We ask at which strain along [0001] under uniaxial stress the uniaxial stress of CrB2 (P6/mmm) reaches 1.8 GPa, within 0.3 GPa, and answer this with PBEsol calculations in VASP. Calculations are available only at the following settings: -1, -0.5, +0.5 and +1 %.

We begin at −0.5 %, where the calculation yields −1.7 GPa. The current value is too low, and the physics offers a clear guide here: more stretching needs more tensile stress. Following this, the search turns to +1 %, where the value is 3.4 GPa. From a linear estimate based on the last two runs, the target should lie near +0.53 %. A run at the nearest available setting, +0.5 %, gives 1.7 GPa. With the result now inside the tolerance, the search ends. It required three runs in all.